# Screening crystals that contain zinc for a chosen formation energy

Among 11 crystals that contain zinc, we seek one whose formation energy is -0.37 eV/atom, to within 0.07 eV/atom. Each candidate is calculated in turn with PBE, using Quantum ESPRESSO.

The mean atomic mass of each candidate is already known and is listed below.

| candidate | structure | mean atomic mass (u) |
|---|---|---|
| Zn3Ga2Pt3 | Pmm2 | 115 |
| MgZnCdPbTe4 | Cm | 115 |
| ZnIn4GeN6 | Cm | 57 |
| MgZn2Te3 | P3m1 | 90 |
| CaZnO2 | P-6m2 | 34 |
| ScZnGaO4 | R3m | 35 |
| Zn4TeSe2S | Pm | 72 |
| Mg2Zn2AgAu | P-6m2 | 81 |
| ZnCdO2 | Pmc2_1 | 52 |
| SrZnO2 | P4/mmm | 46 |
| Zn5Te2Se2S | R3m | 77 |

Among crystals that contain zinc, a higher mean atomic mass has mostly gone together with a higher formation energy in earlier results. We use this tendency to choose among the candidates.

The first candidate is ScZnGaO4. Its formation energy comes out as -2.31 eV/atom. As the result is too low, we proceed to Zn3Ga2Pt3, whose mean atomic mass of 115 u is higher. The calculation gives -0.37 eV/atom. The result matches the target of -0.37 eV/atom within the tolerance, so this is the crystal we were looking for.